This brief searches 11 crystals of space group C222 for a formation energy of -0.4279 eV/atom within 0.1000 eV/atom. Candidates are calculated one by one with PBEsol in VASP 6.6.1.

Below is the mean nearest-neighbour distance of each candidate, taken from earlier calculations.

```
candidate   mean nearest-neighbour distance (Å)
ZrHf3O8                                   2.050
TiAl8Cu3                                  2.554
ZrHfTi2O8                                 1.979
Ti3NbO8                                   1.951
Si11C                                     2.368
ZrTaW2Si8                                 2.530
Ti2NbVSi8                                 2.501
CdAuPb8                                   2.958
Zr2HfVS8                                  2.425
Zr2TiO6                                   1.873
K4AuPd3Pb4                                2.925
```

The choice is guided by earlier results for crystals of space group C222: where the mean nearest-neighbour distance is larger, the formation energy is mostly higher too.

Starting with Zr2TiO6, the calculated formation energy is -3.1413 eV/atom. The last result is too low, so a crystal with a larger mean nearest-neighbour distance comes next: ZrTaW2Si8, at 2.530 Å. It gives -0.4460 eV/atom. This crystal is the one sought, and the search ends.